## Lattice parameter c of Zn3Cu3S5O (P3m1) versus pressure: search for a target value

The lattice parameter c of Zn3Cu3S5O (P3m1) should reach 17.096 Å, within 0.020 Å. The pressure needed for this is found by PBE+D3(BJ) calculations in VASP. Calculations are available only at 0, 1, 2 and 3 GPa.

The first run, at 0 GPa, gives 17.455 Å. The current value is too high, and pressure usually shortens the lattice parameters. The search therefore moves to 1 GPa, which yields 17.277 Å. Fitting a straight line to the last two runs puts the target near 2.0 GPa. At 2 GPa, the nearest available setting, the result is 17.140 Å. The step was too small. Going further, to 3 GPa, gives 17.034 Å. None of the available settings meets the target. The results for 2 GPa and 3 GPa, which are neighbours, enclose 17.096 Å but both lie outside the tolerance. Of the two, 2 GPa is closer, with 17.140 Å. Linear interpolation gives an estimate of about 2.4 GPa.